# Setting the lattice parameter a of Ti2Al5Co (P4/mmm) by adjustment of the pressure

We seek the pressure at which Ti2Al5Co (P4/mmm) attains a lattice parameter a of 5.4474 Å, within 0.0030 Å, using PBEsol calculations in VASP. Calculations are, however, available only at 0, 1.5, 3 and 4.5 GPa, so the answer must be drawn from these settings alone.

Starting at 3 GPa, one obtains 5.4699 Å. Because pressure usually shortens the lattice parameters, a value that is too high indicates which side of the range to explore. The next run, at 4.5 GPa, yields 5.4494 Å. This falls within the tolerance, and the search concludes after two runs.